### Finding a target work function among films with (111) faces

Target: a work function of 4.828 eV, within 0.060 eV. Candidates: 14 films with (111) faces. Method: PBE in VASP, one calculation at a time.

Earlier calculations give the mean nearest-neighbour distance of each candidate:

| candidate | crystal structure | film | mean nearest-neighbour distance (Å) |
|---|---|---|---|
| In3Ag3Au2(111) | – | 10 Å, In at the surface | 2.93 |
| Ni3Pd(111) | – | 8 Å, Ni at the surface | 2.52 |
| Ag3Au(111) | – | 7 Å, Ag at the surface | 2.92 |
| Cu(111) | – | 10 Å, Cu at the surface | 2.56 |
| NiAs2(111) | – | 10 Å, As at the surface | 2.51 |
| Ir(111) | fcc | 8.9 Å | 2.70 |
| MnPt3(111) | Cu3Au type | 9.1 Å | 2.73 |
| TaAg3(111) | Cu3Au type | 4.8 Å | 2.71 |
| Mn3Fe3Pt2(111) | – | 9 Å, Mn at the surface | 2.63 |
| Zr3Al(111) | – | 8 Å, Al at the surface | 3.02 |
| Ni3Pt(111) | Cu3Au type | 6.3 Å | 2.54 |
| La2CeSn9(111) | – | 8 Å, La at the surface | 3.31 |
| Sr3Ca(111) | – | 14 Å, Ca at the surface | 4.06 |
| Ni(111) | fcc | 8.1 Å | 2.47 |

Earlier results for films with (111) faces show a trend. Those with a larger mean nearest-neighbour distance mostly have a smaller work function. This guides the choice.

Start with TaAg3(111). Result: 4.175 eV. The last result is too low. So a crystal with a smaller mean nearest-neighbour distance is next: Ni(111), with 2.47 Å. It gives 5.059 eV. From the last two results, a straight line gives a mean nearest-neighbour distance of about 2.53 Å. The candidate Ni3Pd(111), at 2.52 Å, is nearest. It gives 5.001 eV. The last result is too high. So a crystal with a larger mean nearest-neighbour distance is next: Cu(111), with 2.56 Å. It gives 4.797 eV. This crystal matches the target 4.828 eV. The search stops after four runs.